## Tuning the strain normal to the plane of GaInAsN (P3m1) by biaxial strain in the (11-20) plane

The question here is at which biaxial strain in the (11-20) plane the strain normal to the plane of GaInAsN (P3m1) comes within 0.09 % of 0.37 %. I answered it with PBEsol calculations in VASP 6.6.1. I can only run the calculation at the following settings: -1, -0.5, +0.5 and +1 %.

A first calculation at -1 % gives 0.86 %. So far the value is too high. Since a crystal that is stretched in a plane usually gets thinner across it, I moved to +0.5 %, which gives -0.43 %. A straight line through the two latest runs points to about -0.43 %. The nearest available setting is -0.5 %, where I obtained 0.43 %. With this result the search is finished, after three runs in total.